To find which of 11 crystals of space group P3m1 that contain lead reaches a maximum zone-centre phonon frequency without LO shift of 281.26 cm⁻¹ within 20.00 cm⁻¹, the maximum zone-centre phonon frequency without LO shift is calculated for one candidate after another with r2SCAN in the unnamed code.

Known values of mean atomic mass for the candidates:

| candidate | mean atomic mass (u) |
|---|---|
| CdPbTeSe | 131.55 |
| Si3Ge2PbC2 | 57.59 |
| SiPbC2 | 64.83 |
| Pb6Te2Se3S | 147.28 |
| ZnPbTeSe | 119.79 |
| HgPbTeSe | 153.59 |
| SiGe2Pb | 95.14 |
| Zn2Pb2TeSe2S | 107.85 |
| Pb6TeSe5 | 147.14 |
| GeSnPb4 | 170.02 |
| Ge11Pb | 83.84 |

Among crystals of space group P3m1 that contain lead, a higher mean atomic mass mostly goes with a lower maximum zone-centre phonon frequency without LO shift, according to earlier results. The search uses this.

The search starts with SiPbC2, which gives 805.17 cm⁻¹.

To bring the value down, Pb6TeSe5 is taken next, with a higher mean atomic mass of 147.14 u. It gives 149.49 cm⁻¹.

The straight line through the last two results reaches the target at a mean atomic mass of about 130.60 u, and CdPbTeSe (131.55 u) is closest among those left. It gives 166.91 cm⁻¹.

The value is below the target, so Zn2Pb2TeSe2S comes next. Its mean atomic mass, 107.85 u, is lower, and its result is 286.23 cm⁻¹.

This is the crystal that was looked for, after four runs.